At which biaxial strain in the (001) plane does the density of states near the Fermi level of Li2NbSe2 (P-4m2) come to 0.78 states/eV per atom, within 0.01 states/eV per atom? This is determined from r2SCAN calculations carried out in GPAW 26.7.0. Runs can be performed at 0, +0.8, +1.6 and +2.4 % and at no other settings.

The first run, at 0 %, gives 0.68 states/eV per atom. The search began at an extreme of the available settings. The value obtained there was too low, which leaves only settings on one side. Of these, +0.8 % is taken next and gives 0.71 states/eV per atom. A straight line through the last two runs reaches the target at about +2.67 %. The nearest available setting, +2.4 %, gives 0.78 states/eV per atom. With this result inside the tolerance, the search ends.